The aim is to find the strain along [001] under uniaxial stress at which BaYMn2O5 (P4/mmm) has a maximum atomic spin moment of 3.34 μB, to within 0.02 μB. Each trial setting is calculated with PBEsol using VASP 6.6.1. Runs are available at -2.4, -1.2, 0, +1.2 and +2.4 % and at no other settings.

The search opens with a run at 0 %, which gives 3.55 μB. Since the result is above the target and one run gives no direction, we add a run at +2.4 %, which yields 3.63 μB. The last step went the wrong way, so the next run is at -2.4 %, on the other side. It gives 3.31 μB. Since the results at -2.4 % and 0 % bracket the target, we try -1.2 %, which lies between the two, and get 3.35 μB. The result is close enough to the target of 3.34 μB, and no further runs are needed.